For CaH2CClO3 (C2/m) we search for the biaxial strain in the (001) plane that gives a volume per atom of 11.685 Å³ within 0.010 Å³. Each run is an r2SCAN calculation in VASP. Calculations can be done at -1.5, -1, -0.5 and 0 %, and at no other setting.

Starting point: −1 %, which gives 11.613 Å³.
Our last value was too low, and since stretching a crystal usually gives it more volume, we know where to look next. The run at 0 % gives 11.750 Å³.
Fitting a straight line to the last two runs gives an estimate of about −0.47 %. We take −0.5 %, as close as we can get, and obtain 11.681 Å³.
This is within the tolerance, and the search is complete after three runs.

The table below collects every run mentioned so far, kept in the order it was carried out.

| strain (%) | volume per atom (Å³) |
|---|---|
| −1 | 11.613 |
| 0 | 11.750 |
| −0.5 | 11.681 |